The question is which of 9 crystals of three elements has a density of states near the Fermi level of 0.38 states/eV per atom, within 0.02 states/eV per atom. I calculate the density of states near the Fermi level for one candidate at a time with PBEsol+SOC in Elk 10.4.9. I took the crystal structures from a previous relaxation with r2SCAN. For every candidate I already have the mean atomic mass:

```
candidate          mean atomic mass (u)
V3BiSb (R-3m)                      96.7
Co2CuSn (Heusler)                  75.0
Ni2CuSn (Heusler)                  74.9
HfNi2Sn (Heusler)                 103.6
CuAu2Sn (Heusler)                 144.0
CuAg2Sn (Heusler)                  99.5
TiMoGe2 (P-6m2)                    72.3
HfPt2Sn (Heusler)                 171.8
CuPd2Sn (Heusler)                  98.8
```

Guide for the search: among crystals of three elements, earlier results show that a higher mean atomic mass mostly comes with a lower density of states near the Fermi level.

I start with TiMoGe2. Its density of states near the Fermi level comes out as 0.60 states/eV per atom.

The last value is too high. I continue with CuAg2Sn, whose mean atomic mass of 99.5 u is higher, and get 0.22 states/eV per atom.

The linear estimate points to a mean atomic mass of about 88.0 u. I take V3BiSb, whose mean atomic mass of 96.7 u is nearest among the remaining ones, and get 1.03 states/eV per atom.

Since the result exceeds the target, I choose CuPd2Sn, with a higher mean atomic mass of 98.8 u. It yields 0.39 states/eV per atom.

The result is close enough to 0.38 states/eV per atom, so this crystal is my answer.